Candidates: 8 point defects in crystals that contain oxygen. Target maximum atomic orbital moment 0.137 μB ± 0.004 μB. One calculation per candidate, PBEsol+SOC, VASP. Relaxation was done separately, with r2SCAN. Earlier calculations give the following maximum atomic spin moment for the candidates.

```
candidate,crystal structure,defect,max. spin moment of an atom (μB)
ScVO4,I4_1/a,"Cd-doped, cell of 24 atoms",0.6
MgMoO4,C2/m,"Cu-doped, cell of 24 atoms",0.6
SrO,rock salt,"As-doped, cell of 32 atoms",0.3
HfO2,P2_1/c,25% Cd,0.4
Mg4NiO5,C2/m,"Ga-doped, cell of 50 atoms",1.4
LaAlO3,R-3c,25% Ru,0.7
SiO2,P3_221,"Cd-doped, cell of 54 atoms",0.4
BiVO4,I4_1/a,"W-doped, cell of 24 atoms",0.3
```

Guide for the search: in earlier results for point defects in crystals that contain oxygen, maximum atomic orbital moment mostly rises with maximum atomic spin moment, a larger maximum atomic spin moment going with a larger maximum atomic orbital moment. As-doped SrO first. Result 0.049 μB. Below target, so larger maximum atomic spin moment next: LaAlO3 with 25% Ru, maximum atomic spin moment 0.7 μB, gives 0.123 μB. This is too low, so the next candidate has a larger maximum atomic spin moment: Ga-doped Mg4NiO5, with 1.4 μB. It gives 0.138 μB. This crystal fits. No further candidates checked.